Matching a target ionisation energy within a set of sheets that contain molybdenum

Among 9 sheets that contain molybdenum, one with an ionisation energy of 5.29 eV, within 0.05 eV, is to be found. Candidates are calculated one at a time with PBE in GPAW 26.7.0. The crystal structures had been relaxed with a different method, PBE+D3(BJ), before these calculations.

Values of band gap from earlier calculations are given for each candidate in the table below.

| candidate | form | band gap (eV) |
|---|---|---|
| W2MoS6 | single layer | 1.82 |
| MoSe2 | parallel, Se over Se | 1.38 |
| Ta2Mo2O11 | single layer | 2.72 |
| WMoSe4 | 2 layers | 1.15 |
| WMoSe2S2 | single layer | 1.55 |
| WMoS4 | single layer | 1.78 |
| WMoTe4 | 3 layers | 0.80 |
| MoS2 | single layer | 1.76 |
| WMoO4 | 2 layers | 0.96 |

Earlier results for sheets that contain molybdenum show that those with a larger band gap mostly have a higher ionisation energy. This was used to guide the choice. For WMoS4, taken first, the ionisation energy is 5.81 eV. Above target, so the next candidate has a smaller band gap: WMoSe2S2 at 1.55 eV, giving 5.43 eV. Linear estimate: a band gap of about 1.47 eV. Nearest remaining candidate: MoSe2, at 1.38 eV. Result: 5.27 eV. The crystal sought has been found.